The volume per atom of Ni20Sn3B6 (Fm-3m) as a function of strain along [111] under uniaxial stress: locating a target value

At what strain along [111] under uniaxial stress does the volume per atom of Ni20Sn3B6 (Fm-3m) reach 10.137 Å³, to within 0.010 Å³? We answer this with r2SCAN calculations in VASP 6.6.1. Calculations are available only at -3, -1.5, 0, +1.5 and +3 %, so the answer has to be one of these settings.

The search opens with a run at 0 %, which gives 10.223 Å³. With the value too high, the relevant fact is that stretching a crystal usually gives it more volume. Accordingly the next run uses -3 %, giving 10.119 Å³. Between -3 % and 0 % the result must cross the target. At -1.5 %, within that interval, we obtain 10.169 Å³. The target of 10.137 Å³ lies between the results for -3 % and -1.5 %, which are neighbouring settings, but neither result is within the tolerance. The closer of the two is -3 %, at 10.119 Å³. A straight line between them would reach the target at about -2.5 %.